On locating a prescribed band gap among crystals that contain zirconium

The aim is to identify, among 11 crystals that contain zirconium, one with a band gap of 3.019 eV within 0.200 eV. The candidates are calculated one after the other with LDA in VASP. The geometries had been obtained in advance by relaxation with PBE. The following table gives the mean atomic mass of the candidates, which is available before any calculation is made.

| candidate | structure | mean atomic mass (u) |
|---|---|---|
| ZrTaAlC3 | Imm2 | 55.9 |
| ZrSi2GeN4O2 | P1 | 30.8 |
| ZrSn2 | Fddd | 109.5 |
| Ba4CaZr5O15 | Cmmm | 51.4 |
| ZrHfSi2O8 | C222 | 37.8 |
| ZrHfSi4 | Pmma | 63.7 |
| Sr2ZrPbO6 | C2/m | 57.0 |
| ZrHfSn2O8 | Pmmm | 52.9 |
| Zr2CN | Fd-3m | 52.1 |
| ZrSiGeO6 | P2 | 32.0 |
| ZrO2 | Pbcn | 41.1 |

The selection makes use of the observation, from earlier results for crystals that contain zirconium, that a higher mean atomic mass is mostly accompanied by a smaller band gap.

For the first candidate, ZrHfSi4, the calculation gives 0.000 eV.

This result is too low, so a crystal with a lower mean atomic mass is taken next: ZrSi2GeN4O2, with a mean atomic mass of 30.8 u. It gives 3.093 eV.

Since this value lies within the tolerance, the crystal is identified as the one that was sought, two runs having been made in all.